Tuning the band gap of NaNO3 (R-3c): a search over biaxial strain in the (0001) plane

This entry records a search for the biaxial strain in the (0001) plane that brings the band gap of NaNO3 (R-3c) to 3.05 eV, with a tolerance of 0.01 eV. Each run uses PBE+D3 in CP2K. The settings open to calculation are limited to -2.4, -1.2, 0, +1.2 and +2.4 %.

At 0 %, the first calculation gives 3.00 eV. The result falls short of the target, and a second point is needed to see which way to go. At +1.2 % the value is 3.03 eV. A linear estimate from the last two runs puts the target at roughly +2.0 %. The closest setting available is +2.4 %, and it gives 3.05 eV. The result is within the tolerance, and no further runs are needed.

Below is the full set of runs, listed in the order performed.

```
strain (%)	band gap (eV)
0	3.00
1.2	3.03
2.4	3.05
```